The aim is to find the biaxial strain in the (0001) plane at which the volume per atom of Co2Ni3Si10 (R-3m) reaches 13.18 Å³, to within 0.02 Å³. The volume per atom is calculated with SevenNet-l3i5 in SevenNet 0.13.0. Calculations are available only at the following settings: -1.6, -0.8, 0, +0.8 and +1.6 %.

The first run, at +1.6 %, gives 13.28 Å³.

It is known that stretching a crystal usually gives it more volume. With the current value too high, the next run therefore uses +0.8 % and returns 13.19 Å³. At +0.8 %, with 13.19 Å³, the target of 13.18 Å³ is met after two runs.